The aim here is to find the biaxial strain in the (111) plane at which the Fermi velocity of ScRu (CsCl type) reaches 5.42 ×10⁵ m/s, within 0.02 ×10⁵ m/s. The calculations use LDA in SIESTA 5.4.2. Calculations were possible only at 0, +1, +2 and +3 %.

The search begins at 0 %, with a result of 5.52 ×10⁵ m/s.

Our first run used the outermost setting there is, and the value it gave is too high. That leaves just one side to explore, so we move on to +2 %, which yields 5.32 ×10⁵ m/s.

A straight line through the last two runs reaches the target at about +1.0 %. The nearest available setting is +1 %, which gives 5.43 ×10⁵ m/s.

Since the result now agrees with the target within the tolerance, no further runs are needed.